### Candidate search for a given effective hole mass among crystals that contain silicon

Which of 8 crystals that contain silicon has an effective hole mass of 4.94 mₑ, within 0.10 mₑ? The effective hole mass is calculated with PBE+U in VASP 6.6.1 for one candidate at a time. For each candidate, the band gap is already available from earlier calculations. Values are listed below.

\begin{tabular}{lrr}
\hline
candidate & structure & band gap (eV) \\
\hline
Zn2SiSnO6 & R3 & 2.483 \\
Hf2TiSiO8 & I-4m2 & 3.908 \\
Zr2TiSiO8 & I-4m2 & 3.723 \\
Mg2SiSnO6 & R3 & 3.397 \\
TiSi2SnO8 & Pm & 1.842 \\
TiSiO4 & Pmn2\_1 & 1.904 \\
Mg2SiGeO6 & R3 & 4.298 \\
TiSiSn2O8 & I-4m2 & 1.870 \\
\hline
\end{tabular}

The choice relies on earlier results for crystals that contain silicon: where the band gap is larger, the effective hole mass is mostly larger.

Starting with Mg2SiSnO6, the calculation gives 2.12 mₑ.

The value is too low. Hf2TiSiO8, with a larger band gap of 3.908 eV, comes next and gives 4.87 mₑ.

This crystal is the one sought. Search complete.